# Searching among crystals of space group Cmmm for a prescribed formation energy

Which of 12 crystals of space group Cmmm has a formation energy of −2.0534 eV/atom, within 0.0800 eV/atom, is examined here with optB88-vdW in CP2K, the formation energy being calculated for one candidate at a time. The mean nearest-neighbour distance of each candidate, known from earlier calculations, is listed in the following table.

```
candidate  mean nearest-neighbour distance (Å)
NbSi                                     2.608
Zr3HfC2N2                                2.300
AlWS4                                    2.364
Zr3HfN4                                  2.265
W2SiGe                                   2.564
HfSi                                     2.707
TaSi                                     2.595
AgW                                      2.697
NbSbCl8                                  2.414
Al4CuRu                                  2.610
TiMo                                     2.655
ZrSi                                     2.739
```

For crystals of space group Cmmm, it is known from earlier results that the formation energy is mostly higher where the mean nearest-neighbour distance is larger. This relation served as a guide in the search.

The search is begun with NbSi, giving −0.2125 eV/atom.

The value is too high, and Zr3HfN4, having a smaller mean nearest-neighbour distance of 2.265 Å, is therefore examined. It gives −2.0803 eV/atom.

This crystal meets the target within the tolerance and is thus the one being looked for.